Which of 11 crystals that contain oxygen has a mean nearest-neighbour distance of 2.1430 Å, within 0.0100 Å? Mean nearest-neighbour distance is calculated for one candidate at a time with LDA in the unnamed code. Mean atomic mass is already known for each candidate:

```
candidate      structure  mean atomic mass (u)
LuScO3              R-3c                    54
K2TaNbO6          P4/mmm                    45
Li2NbBiO6           P4/m                    41
HfTiV2O8            Imm2                    38
ZnO            rock salt                    41
FeO                I-4m2                    36
MgZnO2              P3m1                    30
LaTiAlPbO6         F-43m                    52
Sr2HfPbO6           I4/m                    66
SrCaZr4Sn2O12     I4/mmm                    46
SrCaNb4Sn2O12     I4/mmm                    46
```

For crystals that contain oxygen, earlier results indicate that the mean nearest-neighbour distance is mostly larger where the mean atomic mass is higher. Candidates are selected accordingly.

The first candidate is ZnO. Its mean nearest-neighbour distance is 2.1064 Å. The value is too low. K2TaNbO6, whose mean atomic mass is higher at 45 u, is calculated next and gives 2.1389 Å. Search complete: this crystal meets 2.1430 Å.